The question here is the biaxial strain in the (0001) plane at which the strain normal to the plane of Li4NCl (R-3m) comes to -0.21 %, within 0.04 %. It is answered by calculations with rev-vdW-DF2 in CP2K. Calculations can be done at -1, -0.5, +0.5 and +1 % and at no other setting.

The first value, obtained at -1 %, is 0.40 %. It is known that a crystal that is stretched in a plane usually gets thinner across it. With the current value too high, the search continues at -0.5 %, which yields 0.20 %. A straight line through the two latest results crosses the target near +0.52 %. The closest available setting is +0.5 %, and it yields -0.20 %. The result lies close enough to -0.21 %, so the search stops after three runs.